# Screening of crystals that contain copper for mean nearest-neighbour distance

Among 11 crystals that contain copper, a crystal is sought whose mean nearest-neighbour distance equals 2.45 Å, within 0.01 Å. Each candidate is calculated in turn with r2SCAN-L in VASP 6.6.1. The mean atomic mass is already known for every candidate and is listed below.

| candidate | mean atomic mass (u) |
|---|---|
| Al2Cu3Ag (P3m1) | 58.7 |
| CaCu2Sn2 (P4/nmm) | 80.9 |
| AlCu2Mo3 (P4/mmm) | 73.7 |
| CuPt3 (Cmmm) | 162.2 |
| Cu3P (ReO3 type) | 55.4 |
| CdCu2SnSe4 (I-42m) | 84.3 |
| AlCuTe2 (I-42d) | 86.4 |
| TiCu (P4/nmm) | 55.7 |
| Al3Cu2 (P-3m1) | 41.6 |
| CdCu2GeTe4 (I-42m) | 102.8 |
| AlGaCu2Te4 (I-4) | 91.8 |

Among crystals that contain copper, a higher mean atomic mass has mostly gone with a larger mean nearest-neighbour distance in earlier results. The choice of candidate follows this.

The first candidate is TiCu, with a calculated mean nearest-neighbour distance of 2.59 Å. This is too high, so a crystal with a lower mean atomic mass comes next: Al3Cu2, whose mean atomic mass is 41.6 u. It gives 2.45 Å. The result matches the target of 2.45 Å within the tolerance, so this is the crystal that was looked for.